The pressure at which Zn3GaInO6 (R3m) reaches the wanted lattice parameter c

Our aim was to tune the pressure until the lattice parameter c of Zn3GaInO6 (R3m) came within 0.0600 Å of 41.8020 Å. All runs were done in SIESTA 5.4.2 with PBE. Only the settings 0, 5, 10 and 15 GPa were possible for the runs.

We started at 5 GPa and got 41.3361 Å.

So far the value is too low. We know that pressure usually shortens the lattice parameters, so the next step was 0 GPa, which gave 41.7660 Å. That lies within the tolerance of the target, so no more runs are needed.